Goal: find, among 9 crystals of space group Imm2 that contain nitrogen, a crystal with a shear modulus of 99.59 GPa, within 5.00 GPa. We run PBEsol in the unnamed code on one candidate at a time. From earlier calculations we already know the formation energy for every candidate. The table lists them.

```
candidate  formation energy (eV/atom)
AlGa2N3                        −0.870
Ga5AsP3N                       −0.288
Ti2VMoN2                       −1.075
YSc2In2N5                      −1.089
ZrHfTiN3                       −1.876
In5AsP3N                       −0.077
ZrTiVN3                        −1.599
VMoN2                          −0.975
Al5AsP3N                       −0.568
```

Here's a helpful pattern: among crystals of space group Imm2 that contain nitrogen, the formation energy and the shear modulus tend to move in opposite directions. A higher formation energy mostly means a lower shear modulus. First up is ZrHfTiN3: 167.94 GPa. Since the result is above the target, we pick Ti2VMoN2 with its higher formation energy of −1.075 eV/atom. That gives 99.27 GPa. That's within the tolerance of the target, so we have found our crystal.